At which biaxial strain in the (001) plane does the volume per atom of TiVO4 (P-42_1m) reach 10.14 Å³, within 0.01 Å³? I answer this with PBEsol calculations in VASP 6.6.1. The available settings are 0, +0.5, +1 and +1.5 %, and I have no runs between them.

My first run is at 0 % and yields 10.01 Å³.

So far the result is too low, and stretching a crystal usually gives it more volume. I therefore tried +0.5 % next and got 10.07 Å³.

A straight line through the last two runs reaches the target at about +1.08 %. The nearest available setting is +1 %, which gives 10.14 Å³.

This result is within the tolerance, which ends the search after three runs.